# Matching a target volume per atom in GaAlN2 (P3m1) by varying the strain along [0001] under uniaxial stress

The question here is at which strain along [0001] under uniaxial stress the volume per atom of GaAlN2 (P3m1) reaches 11.30 Å³, within 0.01 Å³. We answer it with PET-OMat-S calculations in UPET 0.3.1. Only the settings -1.5, -0.75, 0, +0.75 and +1.5 % were available for the runs.

Starting at 0 %, we obtain 11.18 Å³.

Because stretching a crystal usually gives it more volume, a result that is too low tells us which side of the range to try next. We therefore choose +1.5 % and obtain 11.30 Å³. The result is close enough to the target of 11.30 Å³, and the search stops after two runs.